### Finding the biaxial strain in the (111) plane that gives CoNi3Si8 (Pm-3m) a chosen volume per atom

At which biaxial strain in the (111) plane does the volume per atom of CoNi3Si8 (Pm-3m) reach 12.90 Å³, within 0.01 Å³? We answer this with calculations using PET-OMat-S in UPET. For this question, the set of allowed settings is fixed: -1.5, -1, -0.5 and 0 %.

Run 1 is at -0.5 % and gives 13.03 Å³.

The next run uses -1.5 % and gives 12.90 Å³. This choice follows from two facts: the value so far is too high, and stretching a crystal usually gives it more volume.

This is within the tolerance, so the search ends.